## Determination of the pressure at which Bi (R-3m) attains a specified lattice parameter a

For Bi (R-3m), runs with PBEsol in GPAW were used to locate the pressure that gives a lattice parameter a of 4.523 Å ± 0.004 Å. The search is restricted to the computed settings, namely 0, 1, 2 and 4 GPa.

At 2 GPa, the initial calculation yields 4.482 Å. As pressure usually shortens the lattice parameters, and the value obtained so far was too low, the search continued with 1 GPa. The result was 4.503 Å.

From the last two points, a linear estimate puts the target at roughly 0.0 GPa. The nearest setting is 0 GPa, where the result is 4.525 Å. As the result falls within the tolerance, the search is complete.